PBE calculations in GPAW 26.7.0 are used to find the strain along [001] under uniaxial stress at which Pb2SeS (P4/mmm) has a transverse strain of −0.21 %, to within 0.02 %. Calculations can be done at -2, -1, +1 and +2 % only.

Starting at −2 %, the result is 0.23 %. So far the result is too high. Because a crystal that is stretched in one direction usually shrinks across it, the search moves to +1 %. The result there is −0.11 %.

On a straight line through the last two runs, the target falls at about +1.9 %. The run at +2 %, closest to that, gives −0.22 %. That lies close enough to the target of −0.21 %, and the search stops here after three runs.